Using PET-OMat-S in UPET, the density is calculated for candidates from a set of 9 crystals that contain chromium, one after another, until one reaches 8.678 g/cm³ within 0.200 g/cm³.

The mean atomic mass of each candidate is already known and is listed in the table below.

| candidate | structure | mean atomic mass (u) |
|---|---|---|
| Cr2O3 | R-3c | 30.4 |
| TaNbCrMoC2 | P3m1 | 74.3 |
| Ta2CrRuN2 | P4mm | 90.5 |
| Sr2CrMoO6 | Fm-3m | 41.9 |
| CrWO6 | Cmm2 | 41.5 |
| Cr2CoRh | Heusler | 66.5 |
| Cr2In | I4/mmm | 72.9 |
| Cr3Si4As2 | C222 | 46.5 |
| LiCrSeS | Cm | 42.5 |

The choice is guided by earlier results for crystals that contain chromium, in which a higher mean atomic mass was mostly accompanied by a higher density.

The search begins with Cr3Si4As2, and the calculation gives 5.955 g/cm³. The result lies below the target, so the search turns to Cr2CoRh, whose mean atomic mass of 66.5 u is higher. Its calculated value is 8.639 g/cm³. This is close enough to the target of 8.678 g/cm³, and the search among the crystals ends here.